The question is at which biaxial strain in the (100) plane the strain normal to the plane of Ta2VC3 (Immm) reaches 1.572 %, within 0.100 %. We answer it with PBEsol calculations in GPAW. Only the settings -2.4, -1.2, +1.2 and +2.4 % can be used here, so any value in between has to be judged from these runs.

Starting at +1.2 %, we obtain -0.712 %. At this point the result is too low. It is known that a crystal that is stretched in a plane usually gets thinner across it. Following that, the next run uses -2.4 %, and the value there is 1.546 %. That result is close enough to the target, and the search ends.